# Determination of the strain along [001] under uniaxial stress that yields a prescribed volume per atom in NiCu2PbS4 (I-4)

At which strain along [001] under uniaxial stress does the volume per atom of NiCu2PbS4 (I-4) come to 19.350 Å³, within 0.004 Å³? This is determined below with PBEsol in SIESTA. The settings considered here are restricted to -1.6, -0.8, 0, +0.8 and +1.6 %.

An initial run is made at +0.8 % and results in 19.388 Å³. It is known that stretching a crystal usually gives it more volume. With the current value too high, the calculation was therefore repeated at 0 %, which yielded 19.369 Å³. A linear estimate from the last two runs places the target near −0.80 %. The closest setting available is −0.8 %, and it yields 19.350 Å³. The target is thus reached within the tolerance, and the search was completed after three runs.